Calculations with PBE+D3 in CP2K are made one candidate at a time to find which of 15 crystals that contain silicon has a formation energy of -1.95 eV/atom, within 0.10 eV/atom.

The mean nearest-neighbour distance of each candidate is known from earlier calculations and is listed below.

```
candidate,structure,mean nearest-neighbour distance (Å)
Si3GeC2,Cm,1.983
Zn4SiSnO8,F-43m,1.899
Al2SiO5,Cmcm,1.787
LiSiGe,R3m,2.510
SiC,NiAs type,2.031
SrAuSi3,I4mm,2.653
SiGeSn2,Pm,2.546
SiO2,P3_221,1.624
SiGeAs2Cl2,C2,2.181
Si3Ge8C,Pm,2.297
Si4PbC5,R3m,1.905
SiGeSn2,P-4m2,2.645
Si2GeSnO8,P2/m,1.834
SiGeO4,Pmmm,1.830
SiGe2SnO8,Pmmm,1.882
```

Earlier results for crystals that contain silicon show that a larger mean nearest-neighbour distance mostly comes with a higher formation energy. This trend guides the choice of candidates.

The search starts with Al2SiO5, which gives -2.86 eV/atom.

With the result too low, the search turns to a larger mean nearest-neighbour distance. Si3GeC2, with 1.983 Å, gives 0.17 eV/atom.

Drawing a straight line through the two latest results gives a mean nearest-neighbour distance of roughly 1.846 Å. Among the candidates left, Si2GeSnO8 (1.834 Å) is closest and gives -2.01 eV/atom.

The search ends here, since this crystal meets the target within the tolerance.